## Searching films that contain aluminium for a chosen work function

In this example, the question is which of 11 films that contain aluminium has a work function of 4.25 eV, within 0.03 eV. We calculate the work function for one candidate at a time, using PBE in GPAW 26.7.0.

Here is the mean nearest-neighbour distance of every candidate, taken from earlier calculations:

\begin{tabular}{lrrr}
\hline
candidate & crystal structure & film & mean nearest-neighbour distance (Å) \\
\hline
Ta2Al3Pd3(100) & – & 8 Å, Pd at the surface & 2.653 \\
Al6CuPt2(10-10) & P-3m1 & 10.8 Å & 2.498 \\
Ti3AlGaSn(001) & – & 14 Å, Sn at the surface & 2.771 \\
AlGa4As5(100) & I-4 & 4.5 Å & 2.435 \\
AlFe(110) & CsCl type & 8.1 Å & 2.513 \\
AlGa(100) & Aem2 & 9.1 Å & 2.611 \\
AlBAs2(11-20) & R3m & 5.6 Å & 2.163 \\
Al2Co(001) & P2/m & 6.3 Å & 2.524 \\
TiAl4Cu(100) & P4/nmm & 6.1 Å & 2.532 \\
TaAl12(001) & Im-3 & 3.8 Å & 2.720 \\
Nb3Al4W3Si8(010) & – & 12 Å, Al at the surface & 2.639 \\
\hline
\end{tabular}

Earlier results for films that contain aluminium show that those with a larger mean nearest-neighbour distance mostly have a smaller work function. We can use this to guide the choice. We begin with AlGa(100). Its calculated work function is 4.13 eV. That falls short, so the next candidate is TiAl4Cu(100), with a smaller mean nearest-neighbour distance of 2.532 Å. Its result is 4.28 eV. Here we have found the crystal we wanted, after two runs.